Searching crystals that contain tin for a target mean nearest-neighbour distance

The task is to find, among 10 crystals that contain tin, the one with a mean nearest-neighbour distance of 2.41 Å within 0.02 Å. Calculations with PET-OMat-S in UPET treat the candidates one by one. The table below gives the known mean atomic mass for all candidates.

| candidate | structure | mean atomic mass (u) |
|---|---|---|
| Si3Sn | C2/m | 50.7 |
| GeSn3O8 | Immm | 46.4 |
| Ag5AuSn2 | Pmm2 | 121.7 |
| InAgAu4Sn6 | P3m1 | 143.6 |
| Ag5AuSn6 | P-3m1 | 120.7 |
| Mn2WSn | Heusler | 103.1 |
| Fe3Sn2 | R-3m | 81.0 |
| CoAuSn8 | C222 | 120.6 |
| CuAuSn2 | Imm2 | 124.5 |
| CoNi2Sn6 | I4/mmm | 98.7 |

Earlier results for crystals that contain tin show that those with a higher mean atomic mass mostly have a larger mean nearest-neighbour distance. This guides the choice of candidates.

1. CuAuSn2 comes first and gives 2.68 Å.
2. Too high. A candidate with a lower mean atomic mass follows, namely Mn2WSn at 103.1 u, and yields 2.64 Å.
3. The value is too high, so Fe3Sn2, with a lower mean atomic mass of 81.0 u, comes next and gives 2.60 Å.
4. The result exceeds the target. The search moves to a lower mean atomic mass and takes Si3Sn (50.7 u), which gives 2.42 Å.

This matches the target of 2.41 Å, and the search ends after four runs.